# Searching crystals of space group Cm for a chosen formation energy

Among 12 crystals of space group Cm, one was sought with a formation energy of -1.089 eV/atom, within 0.040 eV/atom. The LDA calculations, run in VASP, took one candidate at a time. Earlier calculations had already given the mean nearest-neighbour distance of each candidate, as listed below.

| candidate | mean nearest-neighbour distance (Å) |
|---|---|
| AlIn3Sb4 | 2.7242 |
| Ge2Sb2Se2S3 | 2.5666 |
| GaAl3As4 | 2.4371 |
| Cd6Te3SeS2 | 2.5941 |
| Ta2W2Mo2As5P | 2.5145 |
| GeSnSe2 | 2.7360 |
| AlGa2InP4 | 2.3624 |
| HfWN | 2.1024 |
| Al2Ga3As2P3 | 2.3605 |
| SiGeSn | 2.4572 |
| Hg7Te5Se2 | 2.7145 |
| TiZnMoO6 | 1.8107 |

For crystals of space group Cm, earlier results suggested that a larger mean nearest-neighbour distance usually meant a higher formation energy, so the search followed that lead.

AlIn3Sb4 was calculated first. Its formation energy came to -0.083 eV/atom.

Since the value was above the target, Al2Ga3As2P3 was tried next, with a smaller mean nearest-neighbour distance of 2.3605 Å. The result was -0.433 eV/atom.

That was too high, so the next candidate had a smaller mean nearest-neighbour distance: HfWN, with 2.1024 Å. It gave -1.095 eV/atom.

This was the crystal in question, since its value lay within the tolerance of the target.